Among 11 crystals of space group R3m that contain germanium, a crystal with an elastic constant C11 of 82 GPa within 8 GPa is sought. The elastic constant C11 is obtained for one candidate after another from PBEsol calculations in the unnamed plane-wave code.

Earlier calculations provide the mean nearest-neighbour distance for each candidate. These values are given in the following table.

| candidate | mean nearest-neighbour distance (Å) |
|---|---|
| ZnGeN2 | 1.8729 |
| CuGeAsSe | 2.3617 |
| Hf2GeSn | 2.7542 |
| Li4MgHg2Ge | 2.7492 |
| Si8GeSnC10 | 1.8959 |
| Ge11Sn3 | 2.5055 |
| CuGeAsTe | 2.4246 |
| Si3Ge11 | 2.4200 |
| CuAg3Ge4P4S4 | 2.2642 |
| CuGeAsS | 2.2830 |
| Si9Ge5 | 2.3732 |

For crystals of space group R3m that contain germanium, earlier results indicate that the elastic constant C11 is mostly lower where the mean nearest-neighbour distance is larger. This trend is used to select the next candidate.

The initial candidate is Si9Ge5, which gives 170 GPa.

With the result too high, a candidate with a larger mean nearest-neighbour distance is selected, namely Ge11Sn3 at 2.5055 Å. It yields 110 GPa.

To lower the result, the next crystal has a larger mean nearest-neighbour distance: Li4MgHg2Ge, at 2.7492 Å. Its calculation gives 81 GPa.

The crystal sought has thus been found after three runs.